**Screening crystals of space group R3m that contain antimony for a crystal with a given minimum optical phonon frequency**

Suppose we need a crystal with a minimum optical phonon frequency of 77.53 cm⁻¹, within 2.00 cm⁻¹, from a set of 10 crystals of space group R3m that contain antimony. Calculations with PET-OMat-S in UPET 0.3.1 are done for one candidate after another.

For each candidate the volume per atom is already known from earlier calculations. These values are collected below.

| candidate | volume per atom (Å³) |
|---|---|
| Mn2NiPdSb2 | 18.7 |
| CaAlSbS | 31.0 |
| AlBSbN | 14.9 |
| Mn2NiAgSb2 | 19.8 |
| Al5Sb4P | 28.2 |
| Ga7Sb3P4 | 24.6 |
| ZnAlSbS | 25.4 |
| AlGaIn3Sb5 | 33.9 |
| MgIrSb2 | 29.7 |
| HfFe2MoSb2 | 17.8 |

Earlier results for crystals of space group R3m that contain antimony show that those with a larger volume per atom mostly have a lower minimum optical phonon frequency. This guides the choice of the next candidate. A first calculation for Ga7Sb3P4 yields a minimum optical phonon frequency of 29.88 cm⁻¹. The result is too low. Following the rule of thumb, we pick AlBSbN, which has a smaller volume per atom of 14.9 Å³, and obtain 82.82 cm⁻¹. Joining the two most recent results by a straight line, the target should lie at a volume per atom of roughly 15.9 Å³. We therefore try HfFe2MoSb2 (17.8 Å³) and obtain 115.25 cm⁻¹. Contrary to the rule of thumb, HfFe2MoSb2 takes us further from the target. The volume per atom alone does not decide the outcome. Since the result is too high, we move to Mn2NiAgSb2, whose volume per atom of 19.8 Å³ is larger. Its result is 59.28 cm⁻¹. Following a straight line through the previous two results leads to a volume per atom of about 19.1 Å³, so the next candidate is Mn2NiPdSb2, at 18.7 Å³. It gives 76.51 cm⁻¹. This is the crystal we wanted, and the search ended after five runs.